Finding the strain along [0001] under uniaxial stress at which BaCO3 (R3m) reaches the wanted band gap

At what strain along [0001] under uniaxial stress does BaCO3 (R3m) reach a band gap of 5.040 eV, to within 0.008 eV? I run r2SCAN calculations in VASP 6.6.1 to answer that. I can run the calculations at 0, +1.5, +3 and +4.5 % and at no other settings.

The first result, at 0 %, is 5.199 eV. The first run was made at an extreme of the available settings, and the value obtained was too high. Only the settings on one side therefore remain, and +1.5 % is taken next. It gives 5.147 eV.

Going by a straight line through the last two points, the target lies at about +4.6 %. So I take +4.5 %, the nearest setting, which gives 5.036 eV. That is within the tolerance, and the search stops here.